Which of these 11 crystals of space group I-4 that contain sulfur has a minimum direct gap of 2.572 eV, within 0.080 eV? We calculate the minimum direct gap one candidate at a time with HSE06@PBE in GPAW. The crystal structures were relaxed beforehand with r2SCAN. The table gives the known mean atomic mass of each candidate.

```
candidate,mean atomic mass (u)
MgHg4S5,98.7
Al2HgS4,54.7
Ga2HgS4,66.9
MgZn4S5,44.6
ZnAl2S4,35.4
ZnIn2S4,60.5
AlGaAg2S4,55.1
ZnGa2S4,47.6
In2HgS4,79.8
ZnAlGaS4,41.5
Al2CdS4,42.1
```

In earlier results for crystals of space group I-4 that contain sulfur, those with a higher mean atomic mass have tended to show a smaller minimum direct gap, and we use that to choose the next candidate. Our first calculation, for AlGaAg2S4, gives 2.691 eV. The value is too high, so we went for ZnIn2S4, which has a higher mean atomic mass of 60.5 u. It gives 2.558 eV. So this is the crystal we were looking for, and the search ends after two runs.